**Selecting from crystals that contain aluminium by shear modulus**

Among 13 crystals that contain aluminium, we look for one whose shear modulus is 36 GPa, allowing 2 GPa. Each candidate's shear modulus is calculated in turn using PET-OMAD-S in UPET.

From earlier calculations, the mean nearest-neighbour distance of each candidate is already known, and the values are listed below.

| candidate | structure | mean nearest-neighbour distance (Å) |
|---|---|---|
| Al2SbAs | P-3m1 | 2.6997 |
| MgZrAl4N6 | Cm | 1.9143 |
| YSc2AlN4 | Pm | 2.0315 |
| AlB4Sb3As2 | Imm2 | 2.1801 |
| AlGaIn2Sb4 | P3m1 | 2.7023 |
| Al2CdTe2Se2 | Ama2 | 2.5079 |
| AlGaIn6P8 | Pm | 2.4735 |
| Al4Sb3As | Amm2 | 2.5713 |
| Al3Ni | P-6m2 | 2.5417 |
| AlGaIn2P4 | P3m1 | 2.4102 |
| Al6P5N | P31m | 2.1734 |
| AlAg | I4_1/amd | 2.8096 |
| Y6AlPbC2 | P4/mmm | 2.6169 |

Within crystals that contain aluminium, those with a larger mean nearest-neighbour distance have in earlier results mostly shown a lower shear modulus, so the mean nearest-neighbour distance serves as a guide when choosing among the candidates. The search starts with YSc2AlN4, for which the result is 51 GPa. Since the result is above the target, we turn to a crystal with a larger mean nearest-neighbour distance, namely AlB4Sb3As2 (2.1801 Å). It gives 61 GPa. This goes against the rule of thumb, since AlB4Sb3As2 lands further from the target. Other things than the mean nearest-neighbour distance matter too, and the search carries on. Since the result is above the target, we turn to a crystal with a larger mean nearest-neighbour distance, namely Al2CdTe2Se2 (2.5079 Å). It gives 17 GPa. A linear estimate based on the last two results gives a mean nearest-neighbour distance of about 2.3663 Å, and AlGaIn2P4, with 2.4102 Å, is closest among the remaining candidates. Its result is 35 GPa. AlGaIn2P4 meets the target of 36 GPa with 35 GPa, after four runs.